At which pressure does the density of LaAlO3 (cubic perovskite) come to 7.03 g/cm³, within 0.02 g/cm³? This question is addressed by LDA calculations performed with CP2K. No settings other than 0, 3, 6, 9 and 12 GPa were included in the calculations.

The first calculation, at 0 GPa, gives 6.76 g/cm³. The present value is too low. Because pressure raises the density, the appropriate next setting is 6 GPa, and this yields 6.94 g/cm³. A straight line through the last two runs reaches the target at approximately 9.0 GPa. The nearest available setting, 9 GPa, gives 7.03 g/cm³. This value meets the target within the tolerance, and no further calculations are required.